At which thickness of a film with (001) faces does the band gap of Na3SbS4 (I-43m) reach 3.10 eV, within 0.01 eV? Calculations with HSE06@PBE in GPAW answer this. Each crystal structure had been relaxed with r2SCAN beforehand. Calculations are available only at the following settings: 7.1, 10.7, 14.2 and 17.8 Å.

The first run, at 10.7 Å, gives 3.16 eV.

This is too high, and one run does not show which way to go. A second run at 14.2 Å gives 3.14 eV.

Moving further in the same direction, to 17.8 Å, gives 3.10 eV.

That falls within the tolerance, which ends the search. It took three runs in total.